Among 9 crystals of space group I-42d, we look for a longitudinal speed of sound of 5.51 km/s, within 0.06 km/s. One candidate at a time, PBEsol calculations in GPAW give the longitudinal speed of sound.

The table lists the mean atomic mass of each candidate, which is already known.

| candidate | mean atomic mass (u) |
|---|---|
| AlAgSe2 | 73.20 |
| AlAgS2 | 49.74 |
| GaAuTe2 | 130.47 |
| CdGeAs2 | 83.72 |
| AlCuSe2 | 62.12 |
| Ga2SiSe | 61.63 |
| MgSiP2 | 28.58 |
| ZnSiAs2 | 60.83 |
| CdSiSb2 | 96.00 |

Earlier results for crystals of space group I-42d show that those with a higher mean atomic mass mostly have a lower longitudinal speed of sound. We use this to guide the choice.

Our first calculation, for MgSiP2, yields 7.18 km/s.

The result is too high. Next comes AlAgSe2, whose mean atomic mass is higher at 73.20 u, and it yields 4.13 km/s.

From the last two points, a straight line gave about 53.01 u for the mean atomic mass at the target. AlAgS2, with 49.74 u, was nearest among those left and gave 5.08 km/s.

The search ends here without a match. The results so far and the search rule place the wanted crystal at a mean atomic mass between 28.58 u and 49.74 u, but none of the untried candidates falls in that range. The closest result is that of AlAgS2, at 5.08 km/s.